Goal: a band gap of 3.6 eV, within 0.1 eV, among 15 crystals of three elements. Method: PBEsol+D3 in GPAW 26.7.0, applied to one candidate after another.

The candidates and their known mean atomic mass:

| candidate | structure | mean atomic mass (u) |
|---|---|---|
| GaInAs2 | P-4m2 | 84 |
| Al2PBr | R3m | 41 |
| GeSn2C | Pmm2 | 81 |
| AlGaCl6 | C2 | 39 |
| Mg3ZnS4 | P-43m | 33 |
| Al3AsP2 | Cm | 36 |
| CsPbI3 | cubic perovskite | 144 |
| Ga2AsP | Cm | 61 |
| Al2PN | P-4m2 | 25 |
| Al2SeS | P-3m1 | 41 |
| GaB3N4 | P-43m | 20 |
| In2AsP | P3m1 | 84 |
| SnSeS | P3m1 | 77 |
| Ga3AsP2 | Cm | 58 |
| TeSO6 | R-3 | 32 |

Among crystals of three elements, a higher mean atomic mass mostly goes with a smaller band gap. Earlier results show this. It guides which candidate to try next. We calculate Al2SeS first. Its band gap is 1.0 eV. Too low. The next choice is GaB3N4, whose mean atomic mass is lower, at 20 u. Its result is 3.6 eV. That crystal meets the target of 3.6 eV. The search ends after two runs.